The aim is to establish, by r2SCAN calculations in GPAW, the share of Te replaced by Se at which the volume per atom of AgTe3 (Im-3m) equals 24.65 Å³ to within 0.50 Å³. Only the settings 0, 33.3, 66.7 and 100 % are available for calculation.

We began at 66.7 %, which gives 23.39 Å³.

Too low, and the direction is not yet known, so a second point was taken at 33.3 %, giving 25.75 Å³. No setting meets the tolerance. The target of 24.65 Å³ lies between the results for 33.3 % and 66.7 %, which are neighbouring settings, but neither is close enough. The nearer is 33.3 %, at 25.75 Å³. A straight line between the two results reaches the target at about 49 %.